Among 10 crystals of two elements, which reaches a volume per atom of 17.53 Å³ to within 0.30 Å³? Calculations with CP2K 2026.2 at the LDA level, one crystal at a time, decide it. The known mean atomic mass of each candidate:

| candidate | structure | mean atomic mass (u) |
|---|---|---|
| TiRh | P4/mmm | 75.39 |
| TiPd | P4/mmm | 77.14 |
| TiSi | Cmmm | 37.98 |
| MgO2 | Pa-3 | 18.77 |
| SnS | Cmcm | 75.38 |
| TiNb | Cmmm | 70.39 |
| CaF2 | P4/mmm | 26.02 |
| CuTe | Pmmn | 95.57 |
| TiO | P4/mmm | 31.93 |
| NbAs | I4_1md | 83.91 |

Following earlier results for crystals of two elements, in which a higher mean atomic mass mostly came with a larger volume per atom, the choice is made accordingly.

For TiPd, the first candidate, the result is 14.38 Å³.

Since the value is too low, we pick CuTe with its higher mean atomic mass (95.57 u) and obtain 21.33 Å³.

A linear estimate from the last two results points to a mean atomic mass near 85.49 u, so we take NbAs (83.91 u), the nearest remaining, and get 17.39 Å³.

This lies close enough to the target of 17.53 Å³, which makes this crystal the answer.